This section determines the strain along [0001] under uniaxial stress at which the mean nearest-neighbour distance of W5MoN6 (P-6m2) reaches 2.1801 Å, within 0.0005 Å. The question is answered by calculations with PBE in VASP. For this purpose, computations are limited to the values -2.25, -1.5, -0.75 and 0 %.

The starting point is −0.75 %, which gives 2.1862 Å. It is known that stretching a crystal usually moves its atoms apart. As the value at this stage is too high, the search proceeds to −1.5 %, which gives 2.1831 Å. A straight line fitted to the last two values meets the target at approximately −2.23 %. The run at −2.25 %, the setting closest to this estimate, returns 2.1799 Å. The result is therefore close enough to the target of 2.1801 Å, and the search ends after three runs.